At which biaxial strain in the (0001) plane does the density of ScZnAlO4 (R3m) come to 4.218 g/cm³, within 0.007 g/cm³? Calculations with PET-OMat-S, run in UPET 0.3.1, are used to settle this. Runs are possible only at the following settings: -1.5, -0.75, 0, +0.75 and +1.5 %.

At 0 %, the starting point, the result is 4.288 g/cm³.

It is known that stretching a crystal usually lowers its density. With the value so far too high, the workflow continues on the side this indicates and calculates +0.75 %, which yields 4.252 g/cm³.

The linear estimate from the last two runs is about +1.46 %. Taking the nearest available setting, +1.5 %, the calculation gives 4.216 g/cm³.

This result lies within the tolerance around the target of 4.218 g/cm³, so the search stops here after three runs.